# Finding the right strain along [0001] under uniaxial stress for a chosen band gap in GaCuO2 (R-3m)

The aim is to find the strain along [0001] under uniaxial stress that gives GaCuO2 (R-3m) a band gap of 3.440 eV, within 0.008 eV. This is worked out with a series of calculations using HISS in the unnamed code. The structures themselves were not relaxed in these calculations. That step had been done earlier with r2SCAN. The choice is limited to the settings that can actually be calculated, namely -0.8, 0, +0.8 and +1.6 %.

The search opens at 0 %, with a result of 3.384 eV.

Since the result falls short and one run says nothing about the direction, we try +1.6 %, which gives 3.280 eV.

The linear estimate from the last two runs is about -0.86 %. The nearest setting to that is -0.8 %, and the run there gives 3.437 eV.

This is close enough to the target of 3.440 eV, and the search stops.

For reference, here are all the runs, in the order they were carried out.

```
strain (%)  band gap (eV)
0                   3.384
1.6                 3.280
-0.8                3.437
```